## Finding the biaxial strain in the (10-10) plane that gives Al2GaSb3 (P3m1) a target minimum direct gap

At which biaxial strain in the (10-10) plane does the minimum direct gap of Al2GaSb3 (P3m1) reach 0.31 eV, within 0.01 eV? Calculations with PBEsol in VASP 6.6.1 answer this. Calculations are available only at the following settings: 0, +0.8, +1.6 and +2.4 %.

At 0 %, the result is 0.48 eV. Starting at an extreme setting gave a value above the target. The remaining candidates therefore all lie on one side, and +0.8 % is tried next. The result is 0.40 eV. The linear estimate from the last two runs is about +1.70 %. We take +1.6 %, the nearest setting available, and obtain 0.31 eV. Here the result meets the tolerance, and the search ends.

Each run mentioned so far appears in the table below, listed in the order of calculation.

\begin{tabular}{lr}
\hline
strain (\%) & minimum direct gap (eV) \\
\hline
0 & 0.48 \\
0.8 & 0.40 \\
1.6 & 0.31 \\
\hline
\end{tabular}